To find the pressure at which H2C4SN (P2_1/c) had a minimum direct gap of 2.784 eV, within 0.020 eV, a series of r2SCAN+D3(BJ) calculations was run in the unnamed plane-wave code. The calculations were restricted to the settings 0, 1.5, 3, 4.5 and 6 GPa, and no other values were accessible.

Starting at 0 GPa, the first result was 3.097 eV.

Since the first run was at the limit of the range and gave too high a value, every remaining candidate lay on one side of it. The following run used 3 GPa and returned 2.914 eV.

A straight line through the last two runs reached the target at about 5.1 GPa. The nearest available setting was 4.5 GPa, which gave 2.841 eV.

Drawing a straight line through the last two results placed the target near 5.7 GPa. The closest setting available was 6 GPa, and it gave 2.785 eV.

This was within the tolerance, and the search ended there.